The target for Ti2Sn3Se5S5 (Cm) is a band gap of 0.327 eV, within 0.010 eV. The setting to find is the biaxial strain in the (001) plane, and r2SCAN+D3(BJ) calculations in VASP 6.6.1 are used for it. Only a fixed set of settings can be run here: 0, +1.5, +3 and +4.5 %.

The search begins at 0 %, with a result of 0.504 eV. Too high on the first run, at the edge of the range. Only one direction is left to search. With +3 %, the result is 0.328 eV. Close enough to the target of 0.327 eV. The search ends after two runs.